### On the biaxial strain in the (001) plane required for a given mean nearest-neighbour distance of SiGe (P2_1/m)

For SiGe (P2_1/m), the biaxial strain in the (001) plane is sought at which the mean nearest-neighbour distance comes to 2.4086 Å, within 0.0020 Å. Each run is a calculation with PBE in GPAW. The set of settings at which calculations were possible is limited to -2.4, -1.2, 0, +1.2 and +2.4 %.

A first run is made at 0 %, giving 2.3984 Å.

At this stage the result is too low. It is known that stretching a crystal usually moves its atoms apart, and the search therefore moves to +1.2 %. This setting gives 2.4081 Å. Since this agrees with the target of 2.4086 Å to within the tolerance, the search concludes after two runs.